Which pressure brings the density of Ni2Cu3Pd4Sn3 (P3m1) to 10.63 g/cm³, within 0.02 g/cm³? The answer is sought with PET-MAD-S 1.6 in UPET 0.3.1. Calculations are available only at the following settings: 0, 2, 4 and 6 GPa.

We start at 0 GPa and obtain 10.24 g/cm³.
So far the result is too low. It is known that pressure raises the density. The search therefore continues with 2 GPa and obtains 10.38 g/cm³.
The last two runs, joined by a straight line, point to about 5.6 GPa. The run at 6 GPa, the nearest setting, gives 10.64 g/cm³.
With this value inside the tolerance, no further runs are needed.

The runs described above are gathered here, with the earliest first.

\begin{tabular}{lr}
\hline
pressure (GPa) & density (g/cm³) \\
\hline
0 & 10.24 \\
2 & 10.38 \\
6 & 10.64 \\
\hline
\end{tabular}